To establish the biaxial strain in the (001) plane that gives BaTiO3 (cubic perovskite) a volume per atom of 12.99 Å³ (tolerance 0.03 Å³), a series of r2SCAN calculations was performed with VASP. Runs are available at -1.2, 0, +1.2 and +2.4 % and at no other settings.

We began at 0 %, which yielded 12.78 Å³.

It is known that stretching a crystal usually gives it more volume. With the current value too low, the search moved to +1.2 %, where the result was 12.98 Å³.

The result is within the tolerance, and no further runs were needed. In total the search took two runs.